To find which of 16 crystals of space group Cmc2_1 has a band gap of 1.50 eV within 0.20 eV, I calculated the candidates one by one with PBE in FLEUR MaX-R8.1. The crystal structures had been relaxed with PBEsol before these calculations.

The table below gives the known mean atomic mass for every candidate.

| candidate | mean atomic mass (u) |
|---|---|
| Ga3P2N | 47.52 |
| Si2SnC3 | 35.15 |
| MgZn2O3 | 33.84 |
| NaSi2N3 | 20.20 |
| Pt4Si3Ge | 117.15 |
| MgHg2O3 | 78.91 |
| AlB2N3 | 15.10 |
| CoPt3Si4 | 94.56 |
| Al3SbAs2 | 58.76 |
| Al2GaN3 | 27.62 |
| PdBi | 157.70 |
| GaCuO2 | 41.32 |
| GeSnS2 | 63.86 |
| Pd4Si3Ge | 72.82 |
| NiPt3Si4 | 94.53 |
| Ti2N2O | 27.95 |

I picked the next candidate using a trend seen in earlier results for crystals of space group Cmc2_1, where those with a higher mean atomic mass mostly have a smaller band gap. The first candidate is AlB2N3, whose band gap comes out as 4.95 eV. Since the result exceeds the target, the next candidate has a higher mean atomic mass. I took CoPt3Si4 (94.56 u) and obtained 0.00 eV. From a linear estimate based on the last two results, the target corresponds to a mean atomic mass near 70.48 u. The closest remaining candidate is Pd4Si3Ge, with 72.82 u. Its result is 0.00 eV. Because this is too low, I picked Si2SnC3 next, with a lower mean atomic mass (35.15 u). The calculation yields 2.49 eV. Linearly, the last two results suggest a mean atomic mass of roughly 50.13 u. The nearest remaining candidate, Ga3P2N (47.52 u), gives 1.62 eV. The search therefore ends here, with this crystal as the one sought.